Determining the strain along [001] under uniaxial stress that yields a target band gap in Rb4Ca3CdCl12 (Im-3m)

For Rb4Ca3CdCl12 (Im-3m), the strain along [001] under uniaxial stress is to be found at which the band gap equals 4.35 eV within 0.01 eV. To this end, a series of calculations is performed in Quantum ESPRESSO with LDA. Runs were possible at -0.75, 0, +0.75 and +1.5 % only, and the discussion below is confined to these settings.

Beginning at 0 %, the first run returns 4.37 eV.

The value lies above the target. To establish the direction of the dependence, the calculation is repeated at -0.75 %, where the result is 4.40 eV.

A linear estimate based on the last two runs places the target near +0.50 %. The closest setting that can be used is +0.75 %, and there the result is 4.34 eV.

This lies within the tolerance, and the search therefore ends after three runs.